Goal of this workflow: among 12 crystals of space group C2/m, find one whose formation energy is within 0.10 eV/atom of −0.96 eV/atom. The candidates are calculated one at a time in MACE at the MACE-MPA-0+D3(BJ) level.

The table below lists the volume per atom of each candidate, taken from earlier calculations.

```
candidate     volume per atom (Å³)
InSe                        26.378
LiHf2BiO6                   15.260
HfGe3O8                     10.222
Lu2Si2O7                    12.523
CuPH2O2                     11.655
Mg2ZnCdSe2S2                18.951
YScO3                       12.387
SrCaO4                      13.901
HfTiSn2S8                   21.892
Sn3Se4S2                    24.424
Hf3GeO8                     11.767
Bi2IBr                      38.073
```

In earlier results for crystals of space group C2/m, the formation energy was mostly higher where the volume per atom was larger. We use that to pick the next candidate.

First up is SrCaO4. The calculation gives a formation energy of −2.19 eV/atom.

Since we fell short, the next choice is HfTiSn2S8, with a larger volume per atom of 21.892 Å³. Its result is −1.01 eV/atom.

This is the crystal we were looking for, and the search ends here.